# Selection from crystals of four elements by formation energy

Which of 15 crystals of four elements has a formation energy of -3.43 eV/atom, within 0.10 eV/atom? The formation energy is calculated for one candidate at a time with SevenNet-0+D3(BJ) in SevenNet.

From earlier calculations, the volume per atom values are as follows.

\begin{tabular}{lrr}
\hline
candidate & structure & volume per atom (Å³) \\
\hline
Sr2TaAlO6 & Fm-3m & 11.9 \\
GaIn4Sb3As2 & Cm & 30.9 \\
Mg2Cd2TeSe3 & P3m1 & 28.9 \\
Ba2ZrTiO6 & Pmm2 & 14.2 \\
SrLa2ZrO6 & P2\_1/c & 15.7 \\
LaYAl2O6 & R32 & 10.6 \\
BaSrTi2O6 & P4mm & 12.5 \\
Hg3PClO4 & P2\_13 & 16.4 \\
Sr6SnPbO2 & P4/mmm & 27.1 \\
HfTi2Pb3O9 & Cmmm & 13.0 \\
NaZr2BiO6 & P4/mmm & 14.1 \\
CaHf2PbO6 & P4/mmm & 13.9 \\
Bi3SbTe4Se2 & Cm & 31.2 \\
Ga3InTe2Se2 & P3m1 & 28.3 \\
Sc2AlInN4 & Pmma & 11.0 \\
\hline
\end{tabular}

In earlier results for crystals of four elements, the formation energy is mostly higher when the volume per atom is larger. This is used to choose the next candidate.

Run 1 is Sr2TaAlO6. Its formation energy is -3.21 eV/atom. Since the value is above the target, a candidate with a smaller volume per atom follows: LaYAl2O6, at 10.6 Å³. Result: -3.44 eV/atom. The target value -3.43 eV/atom is met by this crystal, and the search stops.